### Searching crystals of four elements for a given band gap

I look for a band gap of 1.18 eV, within 0.06 eV, among 14 crystals of four elements. The calculations are done with PBE+D3(BJ) in GPAW, one crystal at a time. The geometries used here come from an earlier relaxation with PBEsol, which is a different method.

What I have to start with is the mean atomic mass of each candidate, listed below.

```
candidate,structure,mean atomic mass (u)
CdHgSnTe4,I-4,134.59
Li2BeSiO4,C222_1,14.37
AlGaPN,Pmm2,35.42
NaSr2ClO6,Fm-3m,32.97
In8As4P3N,R3m,82.82
AlIn2AsN2,Imm2,59.93
K2Na2Cl2O,I4/mmm,30.15
Na2ZnSnO4,P1,36.76
AlGaInP3,Imm2,50.74
AlB2Sb2P,I-4m2,53.85
MgCd2HgTe4,Cm,120.01
NaCuHgTe2,P-4m2,108.47
Al3Ga3As2P4,Cm,46.99
KAgGeO3,C2/c,44.60
```

I rely on a pattern seen earlier for crystals of four elements: those with a higher mean atomic mass mostly show a smaller band gap.

I start with NaCuHgTe2, whose band gap comes out at 0.00 eV.

Since the value lies below the target, I choose a crystal with a lower mean atomic mass. This is In8As4P3N (82.82 u), which gives 0.00 eV.

That is too low, so I turn to a crystal with a lower mean atomic mass: AlB2Sb2P, at 53.85 u. It gives 0.00 eV.

The result is too low. The next candidate should have a lower mean atomic mass, so I take K2Na2Cl2O, with 30.15 u, and obtain 1.20 eV.

That is within the tolerance, so this is the crystal I was looking for.